## The minimum direct gap of YTaO4 (P-4m2) as a function of pressure, and where it hits the target

At which pressure does the minimum direct gap of YTaO4 (P-4m2) reach 4.389 eV, within 0.005 eV? We answer this with G0W0@LDA calculations in ABINIT 10.8.3. The crystal structures had been relaxed with r2SCAN before these calculations. Only the settings 0, 2.5, 5, 7.5 and 10 GPa are available, so the search is limited to these values.

At 0 GPa, the first result is 4.349 eV. The value from the first run, made at the extreme setting, is too low. With only one direction left, we take 2.5 GPa next. The result is 4.374 eV. A straight line through the last two runs reaches the target at about 4.0 GPa. The nearest available setting is 5 GPa, which gives 4.398 eV. No setting meets the tolerance. The target 4.389 eV falls between 2.5 GPa and 5 GPa, two neighbouring settings, and the closer of the two is 5 GPa at 4.398 eV. Interpolating linearly between them gives about 4.1 GPa.